The task was to find, among 10 crystals of space group Pm, one whose formation energy was -0.59 eV/atom within 0.10 eV/atom. Candidates were calculated one at a time with PBE in VASP. The table below lists the volume per atom of each candidate from earlier calculations.

```json
[
  {"candidate": "Si5GeSb8", "volume per atom (Å³)": 33.17},
  {"candidate": "Ta3VO10", "volume per atom (Å³)": 13.65},
  {"candidate": "Li2PH2Cl", "volume per atom (Å³)": 14.89},
  {"candidate": "Zn2Hg2Te3Se", "volume per atom (Å³)": 31.52},
  {"candidate": "Pt3IrSi2Ge2", "volume per atom (Å³)": 15.85},
  {"candidate": "LaY3O6", "volume per atom (Å³)": 14.50},
  {"candidate": "In2Cu3PdSn2", "volume per atom (Å³)": 19.36},
  {"candidate": "AlGaPN", "volume per atom (Å³)": 15.73},
  {"candidate": "AlGa5As5P", "volume per atom (Å³)": 23.22},
  {"candidate": "Ta3SbO10", "volume per atom (Å³)": 14.13}
]
```

For crystals of space group Pm, a larger volume per atom had mostly come with a higher formation energy in earlier results, so the search followed that trend.

1. The formation energy of LaY3O6, the first candidate, was -3.50 eV/atom.
2. The value fell short of the target, so we moved to a larger volume per atom and took Zn2Hg2Te3Se (31.52 Å³), which gave -0.32 eV/atom.
3. Since the result was too high, we chose AlGa5As5P, with a smaller volume per atom of 23.22 Å³. It gave -0.38 eV/atom.
4. This was too high, so the next candidate had a smaller volume per atom: In2Cu3PdSn2, at 19.36 Å³. It gave -0.03 eV/atom.
5. In2Cu3PdSn2 did not follow the rule of thumb, and its result moved away from the target. The volume per atom was clearly not all that mattered, and we kept going. Since the result was too high, we chose Pt3IrSi2Ge2, with a smaller volume per atom of 15.85 Å³. It gave -0.57 eV/atom.

That matched the target of -0.59 eV/atom, so the search stopped after five runs.